Search for a target minimum direct gap among crystals of space group P-3m1

Among 10 crystals of space group P-3m1, a crystal is sought whose minimum direct gap equals 0.53 eV, within 0.02 eV. Each candidate is calculated in turn with rVV10 in VASP 6.6.1.

The following table lists the volume per atom of each candidate, known from earlier calculations.

| candidate | volume per atom (Å³) |
|---|---|
| Ca2Al2Se5 | 26.67 |
| Ge2As2Te5 | 29.22 |
| GeBi4Te7 | 34.96 |
| WMoTe4 | 26.76 |
| Sn3Se2S4 | 24.71 |
| WTeSe | 24.09 |
| Mg2Al2Se5 | 24.06 |
| Zr3Se2S4 | 24.08 |
| Lu2Ge2O5 | 14.41 |
| HfSeS | 24.23 |

Earlier results for crystals of space group P-3m1 show that those with a larger volume per atom mostly have a smaller minimum direct gap, and this guides the choice.

1. The search starts with HfSeS, whose minimum direct gap is found to be 0.99 eV.
2. The value is above the target. Moving to a larger volume per atom, the search turns to GeBi4Te7 (34.96 Å³), which gives 0.38 eV.
3. Because the last result is too low, Ge2As2Te5 is chosen next for its smaller volume per atom, 29.22 Å³. It yields 0.41 eV.
4. This is too low, so a crystal with a smaller volume per atom comes next: WMoTe4, whose volume per atom is 26.76 Å³. It gives 0.81 eV.

The search ended without a match. Based on the results gathered and the rule that guided the search, the wanted crystal was expected to have a volume per atom between 26.76 Å³ and 29.22 Å³, yet none of the untried candidates fell within that range. The closest result was that of Ge2As2Te5, at 0.41 eV.